It is to be determined at which pressure the density of SrEuTi2O6 (Fm-3m) is 6.287 g/cm³, with a tolerance of 0.020 g/cm³. PBEsol calculations in VASP are used for this. The runs are limited to 0, 3, 6, 9 and 12 GPa, and no other settings can be calculated.

A first run was made at 0 GPa, giving 6.098 g/cm³.

The result so far is too low. Given that pressure raises the density, the appropriate next setting is 6 GPa, and the value obtained with it is 6.282 g/cm³.

This agrees with the target of 6.287 g/cm³ within the tolerance. The search is therefore completed, after two runs.